# Picking one of the crystals that contain scandium by its effective hole mass

Here the question is which crystal among 9 crystals that contain scandium reaches an effective hole mass of 0.58 mₑ, within 0.05 mₑ. We calculate the effective hole mass candidate by candidate with LDA (VWN) in FLEUR MaX-R8.1. The crystal structures used here had been relaxed beforehand with PBEsol. Before starting, we gather the minimum direct gap of each candidate from earlier calculations in the following table.

```
candidate           minimum direct gap (eV)
Sc2BiBrO4 (P4/mmm)                     2.35
NaScO2 (I4_1/amd)                      3.42
Y2ScInN4 (R3m)                         1.41
ScAl5N6 (C2/m)                         3.13
ScInN2 (R-3m)                          2.55
LaScO3 (P3m1)                          3.72
YScInN3 (I4mm)                         0.56
Sc3Al2InN6 (P3m1)                      1.28
ScAl2N3 (P3m1)                         2.99
```

Earlier results for crystals that contain scandium show that those with a larger minimum direct gap mostly have a larger effective hole mass, and we use this to guide the choice of candidates.

We begin the search with LaScO3, obtaining an effective hole mass of 2.00 mₑ. Too high. A crystal with a smaller minimum direct gap should bring us closer, so we try Sc3Al2InN6 with 1.28 eV, which gives 0.55 mₑ. That makes this crystal the one sought, and no further candidates need to be checked.